So for MnIr (P4/mmm), we're looking for the biaxial strain in the (001) plane where the volume per atom comes out at 12.468 Å³, within 0.010 Å³. The runs are LDA, done in the unnamed plane-wave code. The choices are 0, +0.5, +1 and +1.5 %. Those are the only settings we can run.

Let's begin at +0.5 %. We get 12.318 Å³. Our value is too low. Because stretching a crystal usually gives it more volume, the next step is +1.5 %. It gives 12.463 Å³. That is within the tolerance. We stop here.